We want the share of Cr replaced by Mo at which NbCr2 (cubic Laves) has a maximum zone-centre vibration frequency of 387 cm⁻¹, give or take 2 cm⁻¹. The runs below use PBEsol in the unnamed plane-wave code. For this one, runs can be done at 25, 50, 75 and 100 % and nowhere in between.

A first calculation at 100 % comes out at 366 cm⁻¹.

The first run already used the setting at the end of the range, and the value came out too low. That leaves only the settings on one side to try, so the next run was 50 %. It gave 388 cm⁻¹.

The result is within the tolerance around the target, which ends the search after two runs.

Interpolated between the runs, the setting for exactly 387 cm⁻¹ is about 52.3 %.